Calculations with PBEsol in VASP were used to determine the strain along [0001] under uniaxial stress at which the uniaxial stress of Mg2SiSnO6 (R3) reaches -6.91 GPa, within 0.70 GPa. No settings other than -3, -1.5, +1.5 and +3 % were considered in the calculations.

At -1.5 %, the first run yields -3.55 GPa. The next run used -3 %, which gave -7.18 GPa. This setting was chosen on the side indicated by physics, since more stretching needs more tensile stress and the preceding value was too high.

The target -6.91 GPa is thereby reached within the tolerance, and no further runs were made. By interpolation between the runs, a value of exactly -6.91 GPa corresponds to about -2.89 %.